In this exercise, the ionisation energy of 8 films that contain silicon is calculated one candidate at a time, using PBEsol in VASP 6.6.1, until one comes within 0.1 eV of 5.0 eV.

Earlier calculations give the band gap of each candidate, as listed in the table below.

| candidate | crystal structure | film | band gap (eV) |
|---|---|---|---|
| Si3Ge2Sn(010) | Imm2 | 6.0 Å, H-capped | 1.0 |
| Si4GeC(010) | Imm2 | 3.6 Å | 0.3 |
| Si2GeSnC2(010) | Cm | 6.9 Å | 0.2 |
| SiO2(110) | C222_1 | 4.3 Å | 5.5 |
| Si3Sn(100) | Pmma | 4.0 Å, H-capped | 1.8 |
| Si2Sn3O10(001) | – | 8 Å, Si at the surface | 0.6 |
| SiGeN2O(001) | P2_1 | 19.2 Å | 2.8 |
| Si3N4(0001) | – | 7 Å, N at the surface | 1.9 |

For films that contain silicon, previous calculations suggest that the band gap and the ionisation energy tend to rise together. We choose the next candidate on that basis.

The first candidate is Si3N4(0001), whose ionisation energy comes out at 5.8 eV.

The value lies above the target, and the next choice is therefore Si3Ge2Sn(010), with a smaller band gap of 1.0 eV. Its result is 4.5 eV.

A linear estimate from the last two results suggests a band gap of about 1.3 eV. Among those left, Si3Sn(100) is nearest, with 1.8 eV. Its result is 5.0 eV.

As this falls within the tolerance, the search ends with this crystal, after three runs in total.